We want a density of 8.03 g/cm³ for ZrMoN2 (R-3m), within 0.01 g/cm³. The setting to change is the biaxial strain in the (0001) plane. All runs are PET-MAD-S 1.6 calculations in UPET. The available settings are -1.5, -0.75, 0, +0.75 and +1.5 %. Runs at any other setting are not possible.

The first run, at 0 %, gives 8.08 g/cm³. The last run gives a value that is too high. The next setting follows from the fact that stretching a crystal usually lowers its density. It is +1.5 %, and it gives 7.97 g/cm³.

The linear estimate from the last two runs is about +0.68 %. The closest setting we can use is +0.75 %. There the result is 8.03 g/cm³. It is within the tolerance. So three runs were enough to reach the target.